A target elastic constant C11 among crystals of space group P4/mmm

Which of 13 crystals of space group P4/mmm has an elastic constant C11 of 104 GPa, within 10 GPa? The elastic constant C11 is calculated with PET-MAD-S 1.6 in UPET, one candidate at a time. Earlier calculations give the volume per atom of each candidate:

```
candidate   volume per atom (Å³)
CsGeI2F                    33.21
BaSrH4                     18.61
HfAl                       18.41
ScInN2                     11.98
LuAlIn2                    21.64
MgSnTeSe                   26.90
HgSnTeS                    27.02
RbMg2TlF6                  13.43
LaSc2S4Br                  29.73
TiVC2                       9.59
Li5GaTeN2                  15.99
Rb4Cd2CS2                  30.06
Cs2AuAsCl6                 28.96
```

For crystals of space group P4/mmm, earlier results link a larger volume per atom to a lower elastic constant C11 in most cases, which helps pick the next candidate. CsGeI2F comes first. Its elastic constant C11 is 52 GPa. The result falls short of the target, so a crystal with a smaller volume per atom follows. Rb4Cd2CS2, with 30.06 Å³, gives 32 GPa. Rb4Cd2CS2 breaks the rule of thumb by moving away from the target. The volume per atom is not the only factor. The search continues from here. Since the value is too low, MgSnTeSe is tried next for its smaller volume per atom of 26.90 Å³. It gives 92 GPa. That is too low, so the next candidate has a smaller volume per atom: LuAlIn2, at 21.64 Å³. It gives 105 GPa. This crystal meets the target of 104 GPa, and the search ends after four runs.